**Choice of biaxial strain in the (001) plane for a target in-plane stress in MgZnCdO3 (Cm)**

The biaxial strain in the (001) plane at which the in-plane stress of MgZnCdO3 (Cm) equals −4.6 GPa, to within 0.4 GPa, is found by calculations in SevenNet with SevenNet-l3i5. The set of settings for which results can be obtained is limited to -3, -1.5, +1.5 and +3 %.

The search begins at +1.5 %, where the value is 2.0 GPa. The value so far is too high. Since more stretching needs more tensile stress, the next run uses −3 %. It gives −4.4 GPa. The result lies within the tolerance, and the search stops here, after two runs.